The task is to find, among 12 crystals that contain gallium, one with a band gap of 0.5 eV, to within 0.1 eV. Each candidate needs its own revPBE calculation in SIESTA 5.4.2. All calculations use geometries relaxed beforehand with PBEsol. You start from the known mean atomic masses of the candidates, listed below.

```
candidate           mean atomic mass (u)
AlGa2N3 (Cm)                        34.7
ScGaN2 (P4/mmm)                     35.7
ScAl4Ga2InO12 (P1)                  30.0
Ga4InBN6 (Cm)                       40.7
LiMg14Ga (Amm2)                     26.1
MgZnGa4O8 (F-43m)                   35.5
GaInN2 (P-4m2)                      53.1
InGaZnO4 (R3m)                      44.8
TiGa (P4/mmm)                       58.8
GaInTl2Se4 (P2/m)                  113.6
Ga2AgAuO4 (P-6m2)                   63.5
Al2GaInO6 (Cm)                      33.5
```

Among crystals that contain gallium, those with a higher mean atomic mass mostly have a smaller band gap in earlier results, and this guides our choice.

First you compute GaInTl2Se4 and get 0.0 eV. The result lies below the target. You move to a lower mean atomic mass and pick Ga2AgAuO4 (63.5 u), which yields 0.0 eV. That is too low, so the next candidate has a lower mean atomic mass: GaInN2, with 53.1 u. It gives 0.5 eV. The value is close enough to 0.5 eV, so this crystal is the answer.